At which biaxial strain in the (100) plane does the in-plane stress of ZrHf2TeSe5 (Cm) reach −2.28 GPa, within 0.20 GPa? Calculations with PBE+D3(BJ) in VASP answer this. The accessible settings are limited to -3, -1.5, +1.5 and +3 %.

First run: −1.5 %, with −1.05 GPa. The value so far is too high. Since more stretching needs more tensile stress, the next setting is −3 %, which gives −2.25 GPa. The result is within the tolerance, so the search stops here, after two runs.